For Nb2Ru9Mo (P4/mmm), the biaxial strain in the (110) plane is sought at which the volume per atom equals 14.4 Å³ within a tolerance of 0.1 Å³. The calculations are done with PET-OMat-S in UPET 0.3.1. Calculations can be carried out only at the following settings: -4.5, -3, -1.5 and 0 %.

The search begins at 0 %, where the result is 14.7 Å³.

The current value is too high. It is known that stretching a crystal usually gives it more volume, so the search continues with −1.5 %, which yields 14.4 Å³.

This lies within the tolerance of the target value, and no further runs are needed.